A search over crystals that contain lutetium for a given elastic constant C13

The question here is which of 12 crystals that contain lutetium has an elastic constant C13 of 70 GPa, within 6 GPa. The elastic constant C13 is calculated with PET-OMat-S in UPET 0.3.1, one candidate at a time.

For reference, these are the volumes per atom of the candidates, known from earlier calculations:

| candidate | structure | volume per atom (Å³) |
|---|---|---|
| Lu6AlGaC2 | P4/mmm | 21.150 |
| Lu2AgGe2 | P4/mbm | 20.681 |
| LuFeNiO4 | R3m | 12.304 |
| SmLuTe2 | R-3m | 29.244 |
| DyLuIr6B4 | P6/mmm | 13.452 |
| LuFeCoO4 | R3m | 12.418 |
| LaLuIr6B4 | P6/mmm | 13.739 |
| Lu2O3 | P-3m1 | 12.664 |
| GdLuTe2 | R-3m | 29.107 |
| LuCo5 | P6/mmm | 13.361 |
| LaLuO3 | P3m1 | 14.702 |
| Lu3Mn3Ga2Si | P-6 | 18.296 |

What helps here is that, for crystals that contain lutetium, earlier results show a larger volume per atom mostly going with a lower elastic constant C13. I picked candidates on that basis.

I started with LaLuO3, which gave 78 GPa. The value is too high, so the next choice was Lu3Mn3Ga2Si, whose volume per atom is larger at 18.296 Å³. It came out at 66 GPa. Since that is close enough to 70 GPa, this crystal is the one the search was meant to find, and the search ends after two runs.